Using CP2K with PBEsol, we search for the share of Ta replaced by Bi giving Ta2O5 (Cmmm) a lattice parameter c of 3.857 Å, within 0.003 Å. Any run has to use one of 0, 8.33, 12.5 and 25 %.

Starting at 25 %, the calculation yields 3.892 Å. Starting from an extreme setting left just one direction open once the first value proved too high. Next in line is 12.5 %, which yields 3.863 Å.

From a straight line through the two latest results, the target should lie near 9.9 %. The closest setting, 8.33 %, gives 3.855 Å. This lies within the tolerance of the target, so the search ends after three runs.